# Notes on thickness of a film with (010) faces and the target net spin moment per atom of Co5Ir (Cmmm)

The net spin moment per atom of Co5Ir (Cmmm) should come to 1.40 μB (tolerance 0.01 μB). The thickness of a film with (010) faces is varied, and each setting is calculated with PBEsol in VASP. Runs can be done only at 5.3, 10.5, 15.8 and 21 Å.

Beginning with 21 Å, the value comes out at 1.37 μB. First run used the outermost setting, and the value was too low. That leaves settings on one side only. Next: 10.5 Å, which gives 1.42 μB. The target lies between the results at 10.5 Å and 21 Å, so 15.8 Å is next. It gives 1.40 μB. Target reached, and the search ends after three runs.

Each run from the steps above appears here in sequence.

| thickness (Å) | net moment per atom (μB) |
|---|---|
| 21 | 1.37 |
| 10.5 | 1.42 |
| 15.8 | 1.40 |